We look for a crystal among 10 films with (11-20) faces whose surface energy is 1.86 J/m², within 0.06 J/m². The surface energy is calculated with LDA, using VASP, for one candidate after the other.

We start from the mean nearest-neighbour distance of each candidate, which earlier calculations have already provided:

| candidate | crystal structure | film | mean nearest-neighbour distance (Å) |
|---|---|---|---|
| YAgSe2(11-20) | P3m1 | 6.2 Å | 2.5762 |
| AlInSbN(11-20) | R3m | 7.7 Å | 2.0979 |
| InAlSb2(11-20) | R3m | 11.1 Å | 2.6808 |
| Hg2AsI(11-20) | R3m | 8.9 Å | 2.5833 |
| HgZnTe2(11-20) | R3m | 4.4 Å | 2.5886 |
| In3AsP2(11-20) | P3m1 | 8.3 Å | 2.5206 |
| NbAlN2(11-20) | P-3m1 | 5.8 Å | 1.9533 |
| ZnSiN2(11-20) | R3m | 7.6 Å | 1.7493 |
| ZnPd(11-20) | R-3m | 4.2 Å | 2.5509 |
| ZnCu3(11-20) | R-3m | 6.4 Å | 2.4298 |

Earlier results for films with (11-20) faces show that those with a larger mean nearest-neighbour distance mostly have a lower surface energy. We use this to guide the choice of the next candidate. The first candidate is NbAlN2(11-20), with a surface energy of 2.77 J/m². The value lies above the target. We therefore choose a crystal with a larger mean nearest-neighbour distance, namely ZnCu3(11-20) (2.4298 Å), which gives 1.85 J/m². That is close enough to 1.86 J/m², and the search among the crystals is complete.